The aim of this part of the work was to locate the strain along [1-100] under uniaxial stress for which the density of GeSiC2 (P-6m2) equals 3.633 g/cm³ within a tolerance of 0.004 g/cm³. The calculations were carried out with PBE+D3(BJ) in VASP 6.6.1. Since runs are possible only at -3, -2, -1 and 0 %, the answer is restricted to these values.

We began at 0 %, where the calculation yields 3.578 g/cm³.

It is known that stretching a crystal usually lowers its density. As the current result was too low, this pointed to -2 % as the next setting, and the run there gave 3.630 g/cm³. This is close enough to the target of 3.633 g/cm³ to fall within the tolerance, which ended the search.